To find a crystal with an effective hole mass of 0.15 mₑ, within 0.01 mₑ, among 11 crystals that contain arsenic, the candidates are calculated successively with SCAN in GPAW. The geometries were not optimised in this step, having previously been relaxed with r2SCAN.

The table below lists the minimum direct gap of each candidate, taken from earlier calculations.

```
candidate         minimum direct gap (eV)
AlGa2As2P (Imm2)                      1.7
GaBSbAs (R3m)                         1.0
Al5AsP4 (Cm)                          2.1
B3AsP2 (Imm2)                         2.1
Ga6AsP5 (C222)                        1.8
Al6AsP5 (C222)                        1.9
Ga2InAs2P (Imm2)                      0.8
B3Sb2As (Imm2)                        1.5
In5AsP4 (Cm)                          0.7
Al8As5P3 (Amm2)                       1.7
Ga5AsP4 (Cm)                          2.0
```

Earlier results for crystals that contain arsenic show that those with a larger minimum direct gap mostly have a larger effective hole mass, and this guides the choice of candidates.

For B3Sb2As, the first candidate, the calculation yields 0.21 mₑ.

To lower the result, the search moves to a smaller minimum direct gap, selecting GaBSbAs (1.0 eV). The value obtained is 0.15 mₑ.

The result matches the target of 0.15 mₑ, so this crystal is the one sought.